Calculations with PET-OMat-S+D3(BJ) in UPET 0.3.1 are used to find the biaxial strain in the (001) plane at which Al5As4P (I-4) has a density of 3.481 g/cm³. A deviation of up to 0.009 g/cm³ is accepted. The search is limited to the settings -4.5, -3, -1.5 and 0 %, since runs are possible there and nowhere else.

At −3 %, the first value is 3.590 g/cm³.

So far the result is too high. It is known that stretching a crystal usually lowers its density. This points to −1.5 % as the next setting, which gives 3.530 g/cm³.

Drawing a straight line through the last two results puts the target near −0.3 %. The next run is at 0 %, the nearest setting available, and gives 3.477 g/cm³.

This is within the tolerance. The search is complete.

The table below lists every run described above, in the order in which it was made.

```
strain (%),density (g/cm³)
-3,3.590
-1.5,3.530
0,3.477
```